### Tuning the lattice parameter c of Ge4TeSeS2 (I-4m2) by pressure

The question is which pressure gives Ge4TeSeS2 (I-4m2) a lattice parameter c of 11.0035 Å, within 0.0200 Å. Runs at several settings with PBE in GPAW answer it. For reference, the available settings are 0, 2, 4 and 8 GPa, and no others.

At 0 GPa, the first calculation yields 11.2281 Å.

It is known that pressure usually shortens the lattice parameters. With the current value too high, the next setting to try is 2 GPa, which yields 11.1130 Å.

From the last two runs, a linear estimate gives roughly 3.9 GPa. The next run is at 4 GPa, the nearest available setting, with a result of 11.0093 Å.

With this, the target of 11.0035 Å is reached within the tolerance, and no further runs are needed.